**The density of HfZn2SnO6 (R3) as a function of pressure: locating the target**

We want the pressure at which the density of HfZn2SnO6 (R3) comes to 8.22 g/cm³, give or take 0.03 g/cm³, and we are finding it with PBEsol in VASP. The available settings are 0, 4, 8 and 16 GPa, and nothing in between can be run.

We started at 8 GPa and got 7.96 g/cm³. So far the result is too low. Since pressure raises the density, we moved to 16 GPa next, and that gave 8.23 g/cm³. This meets the target of 8.22 g/cm³ within the tolerance, and the search is finished.